### A target Grüneisen parameter among crystals that contain zinc

Which of the 13 crystals that contain zinc has a Grüneisen parameter of 1.29, within 0.04, is found by calculating candidates in turn with PBEsol in Quantum ESPRESSO.

The following table lists the Debye temperature of each candidate, known from earlier calculations.

```
candidate              elastic Debye temperature (K)
Zn3HgS4 (P-43m)                               278.10
LiZn (Fd-3m)                                  366.97
ZnNiAu2 (P4/mmm)                              257.92
ZnCdSeS (P3m1)                                238.94
ZnHgSe2 (P-4m2)                               191.13
ZrZn (CsCl type)                              335.26
ZnHgTeSe (Pmm2)                               177.56
LiZnSb (half-Heusler)                         288.63
ZnHgS2 (P3m1)                                 225.35
ScZn (CsCl type)                              388.34
NaZnAs (P4/nmm)                               278.15
MgZnTe2 (P-4m2)                               198.03
ZnCdTe2 (R3m)                                 186.33
```

Among crystals that contain zinc, a higher Debye temperature has mostly gone with a larger Grüneisen parameter in earlier results. The search uses this as a guide.

The search begins with Zn3HgS4, which gives 0.74. The last result is too low, so the next candidate has a higher Debye temperature: ZrZn, with 335.26 K. It gives 1.46. The value is above the target. The next candidate, LiZnSb, has a lower Debye temperature of 288.63 K and yields 1.28. The tolerance is met, and the search ends with this crystal.